# Selecting from crystals of space group Cm by band gap

This section searches 16 crystals of space group Cm for a band gap of 0.77 eV, within 0.10 eV. Each candidate is calculated in turn with SCAN in VASP. A prior relaxation with r2SCAN provided the structures for these calculations.

The following table gives the mean atomic mass of each candidate, known beforehand.

```
candidate    mean atomic mass (u)
Al6NiPt3Ru2                  84.0
MgCd2Hg3S6                   86.9
In5Ag4AuSn2                 120.0
AlBN2                        16.5
B6PN5                        13.8
Mg2CdHg3S6                   79.6
W3Si4Ge2                     89.9
Ti2SiGe3                     57.0
Si7Ge                        33.7
Ag10SbPS8                    74.4
Au4AsP5                     101.8
B6SbN5                       21.4
Hf2SnPb3O9                   82.8
Cs4Bi2AsCl3                 113.1
HfWN                        125.4
B6AsN5                       17.5
```

Within crystals of space group Cm, the band gap is mostly smaller where the mean atomic mass is higher. This rule from earlier results directs the search.

A first calculation for Ag10SbPS8 yields a band gap of 1.04 eV.

The value is above the target. The next candidate should have a higher mean atomic mass. Al6NiPt3Ru2 has 84.0 u, and it gives 0.00 eV.

A linear estimate from the last two results gives a mean atomic mass of about 76.9 u. The closest remaining candidate is Mg2CdHg3S6, with 79.6 u. Its result is 0.83 eV.

The result matches the target of 0.77 eV within the tolerance. The search ends with this crystal.